Screening crystals of space group R3m for a given minimum optical phonon frequency

The aim is to find, among 9 crystals of space group R3m, one whose minimum optical phonon frequency equals 72.1 cm⁻¹ within 2.0 cm⁻¹. Candidates are calculated one at a time with PBE, using CP2K. For each candidate, the volume per atom from earlier calculations is given below.

<table>
<tr><th>candidate</th><th>volume per atom (Å³)</th></tr>
<tr><td>GaAlAs2</td><td>23.9</td></tr>
<tr><td>AlSbP2</td><td>26.9</td></tr>
<tr><td>Hf2GeSn</td><td>23.0</td></tr>
<tr><td>LiSnTeSe</td><td>25.7</td></tr>
<tr><td>Ga5Sb2As2P</td><td>25.9</td></tr>
<tr><td>LiCuHBr</td><td>17.3</td></tr>
<tr><td>Al2CS</td><td>15.6</td></tr>
<tr><td>Sc2CS</td><td>20.0</td></tr>
<tr><td>In2CS</td><td>21.7</td></tr>
</table>

The choice of candidates follows a trend from earlier results for crystals of space group R3m: a larger volume per atom mostly comes with a lower minimum optical phonon frequency.

For Hf2GeSn, the first candidate, the minimum optical phonon frequency comes out as 92.0 cm⁻¹. The value is too high. We therefore turn to Ga5Sb2As2P, whose volume per atom is larger at 25.9 Å³, and obtain 17.3 cm⁻¹. Linear estimation from the last two results points to a volume per atom of about 23.8 Å³. We take GaAlAs2, whose volume per atom of 23.9 Å³ is the closest available, and obtain 72.0 cm⁻¹. This crystal is therefore the one sought, found after three runs.